**Finding a crystal of the required transverse speed of sound among crystals that contain palladium**

Aim: find among 11 crystals that contain palladium one whose transverse speed of sound is 1.516 km/s, within 0.050 km/s. Candidates are run one by one with HSE06 in the unnamed code.

For each candidate, the volume per atom from previous calculations is listed below.

| candidate | structure | volume per atom (Å³) |
|---|---|---|
| BaSrZrPdO6 | F-43m | 13.2 |
| SrCuPdGe2 | I-4m2 | 19.4 |
| GaPd5P | P4/mmm | 14.7 |
| AlPd3 | I4/mcm | 14.6 |
| InNiCuPd | Pmmm | 14.3 |
| Pd3Se2 | R32 | 18.8 |
| PdPb | NiAs type | 21.9 |
| AlPd | CsCl type | 14.2 |
| PdIrO2 | R-3m | 12.4 |
| VPdPt | Pmmm | 14.1 |
| PdGe | Pnma | 16.0 |

The choice is steered by earlier results for crystals that contain palladium, in which volume per atom and transverse speed of sound mostly move in opposite directions, a larger volume per atom going with a lower transverse speed of sound. The calculation for VPdPt, the first candidate, gives 2.665 km/s. Too high. Moving to a larger volume per atom, we try PdPb (21.9 Å³), which gives 1.357 km/s. The value falls short, so we pick SrCuPdGe2, with a smaller volume per atom of 19.4 Å³. Result: 2.319 km/s. Search closed without a match. On the results so far and the rule guiding the search, the crystal sought should have a volume per atom between 19.4 Å³ and 21.9 Å³, but none of the untried candidates falls in that range. The nearest result was that of PdPb, at 1.357 km/s.